### On the share of Sb replaced by As required for a given mean nearest-neighbour distance in InAlSb2 (P-4m2)

The aim is to find the share of Sb replaced by As at which InAlSb2 (P-4m2) has a mean nearest-neighbour distance of 2.606 Å, to within 0.008 Å. Calculations were carried out with PBEsol in VASP. Only the following settings can be computed: 0, 25, 50, 75 and 100 %.

The value obtained at 100 %, the starting point, is 2.512 Å. With the first run at the outermost setting and its value too low, only settings on the opposite side are left to consider. The next run, at 75 %, gives 2.539 Å. Continuing beyond the last setting to 50 % gives 2.584 Å, as the previous step had not gone far enough. Since the last change was in the correct direction but insufficient, 25 % is tried next and yields 2.604 Å. This agrees with the target of 2.606 Å within the tolerance, and the search ends after four runs.